Which of 10 crystals that contain lead has a formation energy of -2.54 eV/atom, within 0.10 eV/atom? We calculate the formation energy with PBE in CP2K, one candidate at a time. Earlier calculations give the volume per atom of each candidate, listed in the table below.

\begin{tabular}{lrr}
\hline
candidate & structure & volume per atom (Å³) \\
\hline
SrZrHfPbO6 & I-4 & 14.246 \\
GePb3C2 & I-4m2 & 24.240 \\
Si2Ge3Pb5 & Cm & 32.564 \\
LiPb2C4 & Amm2 & 21.601 \\
PbZrO3 & Amm2 & 15.127 \\
Sr2HfPbO6 & P4/mmm & 14.981 \\
PtPbCl6 & R-3m & 34.347 \\
Pb4SeS3 & C2/m & 27.800 \\
Pb2SeS & P4/mmm & 29.068 \\
Hf2TiSnPb4O12 & Imm2 & 14.087 \\
\hline
\end{tabular}

Among crystals that contain lead, earlier results show the formation energy mostly rising with the volume per atom: a larger volume per atom usually means a higher formation energy. This guides the search. Our first run is for Pb2SeS, which gives -0.55 eV/atom. We need a lower result, which points to a smaller volume per atom. PbZrO3, with 15.127 Å³, gives -2.48 eV/atom. That is close enough to the target of -2.54 eV/atom, so the search ends with this crystal after two runs.